The question here is at which biaxial strain in its plane the maximum zone-centre phonon frequency without LO shift of MoSeS (single layer) reaches 439.13 cm⁻¹, within 0.90 cm⁻¹. Calculations with r2SCAN in the unnamed code are used to answer it. Calculations can be run only at the following settings: 0, +1, +2 and +3 %.

Starting at +2 %, the calculation gives 431.63 cm⁻¹. The result is too low. To see which way to move, a second run is made at 0 %, giving 441.05 cm⁻¹. The target lies between the results at 0 % and +2 %, so the next run is at +1 %, between them. It gives 436.44 cm⁻¹. Since 0 % and +1 % are adjacent settings and their results enclose 439.13 cm⁻¹ without meeting the tolerance, no setting satisfies the search. The nearest result, 441.05 cm⁻¹, belongs to 0 %. Linear interpolation between the two results suggests about +0.4 % for 439.13 cm⁻¹.

The following table gives each run in turn, in the same order as the calculations were done.

| strain (%) | max. phonon at Γ, no LO shift (cm⁻¹) |
|---|---|
| 2 | 431.63 |
| 0 | 441.05 |
| 1 | 436.44 |